# Rb12IBr10Cl (C2/m): finding the pressure that gives the wanted volume per atom

Our target is a volume per atom of 30.981 Å³ for Rb12IBr10Cl (C2/m), within 0.300 Å³. We vary the pressure and calculate each setting with CHGNet 0.3.0+D3(BJ) in the chgnet package. At present the workflow accepts just the settings 0, 1.5, 3 and 4.5 GPa.

Our first run uses 0 GPa and returns 35.562 Å³.

The last run leaves the value too high. It is known that pressure lowers the volume per atom. Accordingly, the next run takes 1.5 GPa, giving 32.866 Å³.

Drawing a straight line through the last two results, we expect the target at about 2.5 GPa. The closest setting we can use is 3 GPa, which gives 31.078 Å³.

The result matches 30.981 Å³ within the tolerance, and the search stops after three runs.